The search covers 12 crystals of two elements. Target: a net spin moment per atom of 0.56 μB, tolerance 0.06 μB. Each candidate is calculated separately with PBEsol in CP2K. Structures: relaxed in advance with PBE, not with the method used for these values. Known densities of states near the Fermi level of the candidates, from earlier calculations, are as follows.

```
candidate   structure  DOS within 0.2 eV of the Fermi level (states/eV per atom)
NiPd          WC type                                                      1.997
Fe5Mo3          Im-3m                                                      1.032
Ni3Pt      Cu3Au type                                                      1.557
Ni3Pd            R-3m                                                      2.942
Fe5Co3           Cmmm                                                      0.593
CrSi2        fluorite                                                      0.543
CoAg          WC type                                                      1.054
FeCo7          P4/mmm                                                      1.025
Co2Pd       CdI2 type                                                      0.879
MnGa           P4/mmm                                                      0.473
VO2          I4_1/amd                                                      0.652
Fe5Pt3           Cmmm                                                      0.891
```

Within crystals of two elements, earlier results link a higher density of states near the Fermi level to a smaller net spin moment per atom in most cases. The selection relies on this.

First run: Fe5Co3, giving 2.31 μB.

The result is above the target, so the next candidate has a higher density of states near the Fermi level: NiPd, at 1.997 states/eV per atom. It gives 0.58 μB.

This crystal meets the target of 0.56 μB within tolerance. The search ends after two runs.